## Solution sheet: biaxial strain in the (0001) plane and the volume per atom of GaSb (wurtzite)

Goal: the biaxial strain in the (0001) plane where GaSb (wurtzite)'s volume per atom comes to 28.9 Å³, within 0.1 Å³. Calculations are done with PET-MAD-S 1.6+D3(BJ) in UPET 0.3.1. We can run the calculation at 0, +1.2, +2.4 and +3.6 % only.

At 0 %, the first run gives 28.4 Å³. The value so far is too low. We know that stretching a crystal usually gives it more volume. So the next setting is +2.4 %. It gives 29.5 Å³.

Draw a straight line through the last two results. It meets the target near +1.1 %. So the next run is at +1.2 %, which gives 29.0 Å³. This meets the target 28.9 Å³. No further runs are needed.